# Screening of crystals of space group P-6m2 for a given maximum zone-centre phonon frequency without LO shift

Which of 16 crystals of space group P-6m2 has a maximum zone-centre phonon frequency without LO shift of 652.4 cm⁻¹, within 30.0 cm⁻¹? Maximum zone-centre phonon frequency without LO shift is calculated for one candidate at a time with r2SCAN+D3(BJ) in the unnamed plane-wave code.

Table: volume per atom per candidate, from earlier calculations.

```
candidate  volume per atom (Å³)
LaLuO3                    19.85
InSe                      29.56
InS                       26.40
WTeSe                     22.86
TaMoSe2S2                 19.92
WMoTe2Se2                 22.83
GeSiC2                    15.02
WMoSe2S2                  19.15
AlBSbN                    19.89
InBAsN                    18.30
Ga2TeSe                   27.38
LaScO3                    18.51
InTe                      35.97
MoTeSe                    22.81
AlBPN                     15.61
WMo3Se8                   20.48
```

Earlier results for crystals of space group P-6m2 show that those with a larger volume per atom mostly have a lower maximum zone-centre phonon frequency without LO shift. This guides the choice of candidates.

First calculated: InSe, with a maximum zone-centre phonon frequency without LO shift of 228.5 cm⁻¹.

Below target. A candidate with a smaller volume per atom is taken: TaMoSe2S2, volume per atom = 19.92 Å³, giving 400.4 cm⁻¹.

This is too low, so a crystal with a smaller volume per atom is next: GeSiC2, with 15.02 Å³. It gives 940.5 cm⁻¹.

Fitting a straight line to the last two points gives a volume per atom of about 17.63 Å³. InBAsN, at 18.30 Å³, is the nearest match left. It yields 740.7 cm⁻¹.

Linear estimate from the last two results: volume per atom ≈ 19.75 Å³. Nearest remaining candidate: LaLuO3 (19.85 Å³), result 638.3 cm⁻¹.

This crystal is the one that was looked for.